**Finding the biaxial strain in the (110) plane that gives Mn2InAu (P4/mmm) a chosen strain normal to the plane**

Let me now determine at which biaxial strain in the (110) plane the strain normal to the plane of Mn2InAu (P4/mmm) equals 1.35 % to within 0.10 %. I calculate it with MACE-MPA-0, running MACE 0.3.16. Keep in mind that the only settings I am able to compute are -2, -1, +1 and +2 %.

At +1 % I obtain -0.65 %. So far the result is too low, and I know that a crystal that is stretched in a plane usually gets thinner across it. That points me to -1 %. It gives 0.70 %. The linear estimate from the last two runs is about -2.0 %. The nearest setting I can use is -2 %, and there I obtain 1.41 %. The result lies within the tolerance of the target, so I am done after three runs.